Calculations with PBE in VASP are used to find a thickness of a film with (010) faces for WP2 (Cmc2_1). At that setting, the density of states near the Fermi level should equal 0.777 states/eV per atom within 0.020 states/eV per atom. Calculations are available only at the following settings: 5.6, 11.2, 16.8 and 22.4 Å.

We begin at 11.2 Å. The result is 0.381 states/eV per atom.
So far the value is too low. To learn which way to go, we calculate at 5.6 Å as well. This gives 0.779 states/eV per atom.
This is within the tolerance. No further run is needed.